We looked for a crystal with a band gap of 0.87 eV, within 0.10 eV, among 11 films with (110) faces. Each candidate was calculated in turn with r2SCAN in VASP.

Earlier calculations had already given the mean nearest-neighbour distance for every candidate. These values are collected below.

```
candidate     crystal structure    film  mean nearest-neighbour distance (Å)
AlN(110)            zinc blende  10.8 Å                               1.8491
Ta2NbIr(110)            Heusler   9.0 Å                               2.7069
AlCuRu(110)        half-Heusler   7.9 Å                               2.4316
PtRu(110)                P4/mmm   5.7 Å                               2.6609
Zn2CdO3(110)             Cmc2_1  10.1 Å                               1.9722
AlAs(110)           zinc blende   4.0 Å                               2.3828
ZnO(110)            zinc blende  11.3 Å                               1.9336
YAuSn(110)         half-Heusler  11.7 Å                               2.8560
BeSiAs2(110)              I-42d  15.1 Å                               2.2670
GaFe(110)             CsCl type   6.1 Å                               2.5376
LiSi2N3(110)             Cmc2_1  13.8 Å                               1.7452
```

Among films with (110) faces, a larger mean nearest-neighbour distance had mostly gone with a smaller band gap in earlier results. The choice of candidates followed this trend.

The first candidate was PtRu(110), whose band gap came out at 0.00 eV. This was too low, so a crystal with a smaller mean nearest-neighbour distance was taken next: AlCuRu(110), whose mean nearest-neighbour distance was 2.4316 Å. It gave 0.00 eV. As the value was below the target, BeSiAs2(110) was calculated next, having a smaller mean nearest-neighbour distance, 2.2670 Å. It gave 0.64 eV. Too low a value led to Zn2CdO3(110), whose mean nearest-neighbour distance of 1.9722 Å was smaller. The calculation gave 1.10 eV. After four runs, the search was brought to a close with no crystal found. The results gathered up to that point, read according to the guiding rule, placed the mean nearest-neighbour distance of the sought crystal between 1.9722 Å and 2.2670 Å. No remaining candidate had a value in that interval, and the closest result had been 0.64 eV for BeSiAs2(110).